# Screening single layers that contain sulfur for a target electron affinity

The question was which of these 12 single layers that contain sulfur has an electron affinity of 4.69 eV, give or take 0.05 eV. I ran the candidates one by one with PBE+D3(BJ) in the unnamed plane-wave code. Here is the band gap of each candidate from earlier calculations.

| candidate | band gap (eV) |
|---|---|
| ZrSeS | 0.465 |
| Zr3HfS8 | 1.092 |
| HfS2 | 1.209 |
| Sb4Se3S3 | 0.558 |
| Sb2TeSeS | 0.929 |
| Cu2WS4 | 1.615 |
| Nb2SeS3Br4 | 1.369 |
| ZrHf2Se4S2 | 0.527 |
| ZrHf2Te2S4 | 0.422 |
| W2MoS6 | 1.829 |
| Pt3Se4S2 | 1.540 |
| PtSnS4 | 1.225 |

Among single layers that contain sulfur, a larger band gap mostly goes with a smaller electron affinity. That guides the choice here.

I started with ZrHf2Te2S4, which gave 5.05 eV. The value was too high, so the next candidate needed a larger band gap. Sb2TeSeS has 0.929 eV. Its result was 4.70 eV. This one fits, so I stopped here.